## Finding the biaxial strain in the (001) plane that gives SrLaCuO4 (I4mm) the wanted density

For SrLaCuO4 (I4mm), I'm looking for the biaxial strain in the (001) plane that gives a density of 6.39 g/cm³ ± 0.01 g/cm³, using PET-MAD-S 1.6 in UPET. For this check, the available settings are -3, -1.5, 0, +1.5 and +3 %, so the answer has to come from one of those.

Run 1 at 0 % comes out at 6.44 g/cm³. The value so far is too high. Since stretching a crystal usually lowers its density, the next run goes to +3 %, which gives 6.28 g/cm³.

Drawing a straight line through the last two results puts the target near +0.9 %. I ran the nearest setting, +1.5 %, and got 6.37 g/cm³. No setting hits the target. 0 % and +1.5 % are neighbours and their results bracket 6.39 g/cm³, yet both fall outside the tolerance. Best of the two is +1.5 % at 6.37 g/cm³. Interpolating linearly, the target would be reached near +1.1 %.